# Finding the biaxial strain in the (0001) plane that gives NaN3 (R-3m) a chosen mean nearest-neighbour distance

The task is to find the biaxial strain in the (0001) plane at which NaN3 (R-3m) has a mean nearest-neighbour distance of 1.508 Å, give or take 0.001 Å. We use LDA in SIESTA and try one setting after another. Only -1.6, -0.8, 0, +0.8 and +1.6 % are available as settings for the runs, and any answer must be chosen from among them.

Our first calculation, at -0.8 %, yields 1.503 Å.
Because the current value is too low, we need to push it the other way. Here a basic physical fact helps: stretching a crystal usually moves its atoms apart. Following it, we choose 0 % and obtain 1.505 Å.
We moved the right way, but the target has not been reached yet. The next run, further on at +1.6 %, gives 1.510 Å.
The last two runs define a straight line that crosses the target at around +0.96 %. At +0.8 %, the closest setting to that, the result is 1.508 Å.
That result is close enough to the target, 1.508 Å, and the search ends after four runs.